For GeSnS3 (single layer), I searched for the biaxial strain in its plane that sets its film height to 6.986 Å, within 0.010 Å, using r2SCAN in VASP. Only the following settings could be computed: 0, +1, +2 and +3 %.

I began with +1 %, which gives 7.128 Å. The value is above the target. With only one point I cannot yet tell the direction, so my second run is at 0 %, giving 7.199 Å. Drawing a straight line through the last two results, I expect the target near +3.0 %. I ran the closest available setting, +3 %, and got 6.988 Å. Since this is within the tolerance, there was no need for another run.